Using LDA in SIESTA, candidates from 12 crystals of two elements are calculated in turn to find a bulk modulus of 111.04 GPa, within 7.00 GPa. Each candidate and its volume per atom, computed earlier:

| candidate | structure | volume per atom (Å³) |
|---|---|---|
| HfCu | CsCl type | 15.615 |
| AlRu | CsCl type | 12.919 |
| Mg2Pd | antifluorite | 19.756 |
| SiS2 | I-42d | 20.122 |
| PtSb2 | P-3m1 | 22.962 |
| TaZn3 | Cu3Au type | 13.752 |
| RuP2 | Pnnm | 14.148 |
| BN | R3m | 8.439 |
| Hf3N4 | I-43d | 14.778 |
| Ru3Ge | Cu3Au type | 13.472 |
| SnC | R-3m | 16.296 |
| TiGe | rock salt | 16.532 |

Earlier results for crystals of two elements show that those with a larger volume per atom mostly have a lower bulk modulus. This guides the choice.

First candidate: PtSb2, with a bulk modulus of 87.59 GPa. Since the value is too low, SiS2 is tried next for its smaller volume per atom of 20.122 Å³. It gives 35.18 GPa. The result for SiS2 moved away from the target, against the rule of thumb, so the volume per atom is not all that counts. The search goes on. To raise the result, the next crystal has a smaller volume per atom: SnC, at 16.296 Å³. Its calculation gives 111.00 GPa. This is the crystal sought, and the search ends.